Let's search 11 crystals of space group R-3m for one whose mean nearest-neighbour distance comes to 2.1197 Å, within 0.0600 Å, calculating one candidate at a time with r2SCAN in the unnamed plane-wave code. What we have to start with is the mean atomic mass of each one:

```
candidate   mean atomic mass (u)
Ni3Sn2Te2                     96
Ga3AlN4                       37
CdHg4Te4Se                   150
Li2AgGe                       49
GaAg3                         98
NaCrO2                        27
CdCN2                         38
HgCN2                         60
Pb4SeS3                      125
Ca3MgC4N8                     19
LiBiTe2                      118
```

We can lean on earlier results here. For crystals of space group R-3m, a higher mean atomic mass mostly comes with a larger mean nearest-neighbour distance.

The search opens with Li2AgGe, with a mean nearest-neighbour distance of 2.6155 Å.

The value is too high. A crystal with a lower mean atomic mass is taken next, Ca3MgC4N8 (19 u), and gives 1.5109 Å.

From a straight line through the last two results, we'd want a mean atomic mass around 36 u. That points to Ga3AlN4 (37 u), with a result of 2.0790 Å.

Here we have it: this crystal is the one we wanted.